**Searching crystals that contain sulfur for a wanted mean nearest-neighbour distance**

Among 14 crystals that contain sulfur, we looked for one with a mean nearest-neighbour distance of 2.75 Å, within 0.02 Å. The mean nearest-neighbour distance was calculated with SevenNet-0 in SevenNet 0.13.0, candidate by candidate.

For each candidate, the mean atomic mass was known in advance. The table gives it.

\begin{tabular}{lrr}
\hline
candidate & structure & mean atomic mass (u) \\
\hline
Mg3ZnS4 & Cmmm & 33 \\
V4FeS8 & F-43m & 40 \\
TiPbS3 & P4mm & 70 \\
MgAg2SiS4 & I-4 & 50 \\
Cd4Se3S & Pm & 90 \\
CuAg5As2S8 & C2 & 63 \\
Cd2SeS & Pmn2\_1 & 84 \\
MgPbSeS & R3m & 86 \\
ScCuS2 & I-42d & 43 \\
Pd4SeS7 & R3 & 61 \\
CdPb3S4 & Pmmm & 108 \\
ZnAg2PbS4 & I-42m & 77 \\
Pb2SeS & P4/mmm & 131 \\
ZnCd2HgS4 & P1 & 77 \\
\hline
\end{tabular}

For crystals that contain sulfur, earlier data linked mean atomic mass and mean nearest-neighbour distance. A higher mean atomic mass mostly came with a larger mean nearest-neighbour distance. That guided which candidate we tried.

First came CuAg5As2S8. Its mean nearest-neighbour distance was 2.34 Å.

Below the target. A crystal with a higher mean atomic mass was needed. We took CdPb3S4 (108 u), which gave 2.88 Å.

A linear estimate placed the target at a mean atomic mass of about 97 u. Among the remaining crystals, Cd4Se3S was closest at 90 u. It came out at 2.63 Å.

The search ended without a match. The results so far and the search rule put the wanted mean atomic mass between 90 u and 108 u. No untried candidate lay in that range. The closest result was that of Cd4Se3S, at 2.63 Å.